The problem is to find the share of K replaced by Cs at which the maximum zone-centre vibration frequency of KI (rock salt) reaches 94.2 cm⁻¹, within 2.0 cm⁻¹. Calculations with PET-OMAD-S in UPET are used to answer it. The admissible settings for a run are 0, 25, 75 and 100 %. No other values can be treated.

A first calculation at 75 % gives a value of 69.0 cm⁻¹.

This is too low. With a single run the direction is not yet known, so a second run is made at 25 %. It gives 95.3 cm⁻¹.

The result therefore meets the target within the tolerance. In total, two runs were needed.

An interpolation between the runs places the exact value 94.2 cm⁻¹ at roughly 27.1 %.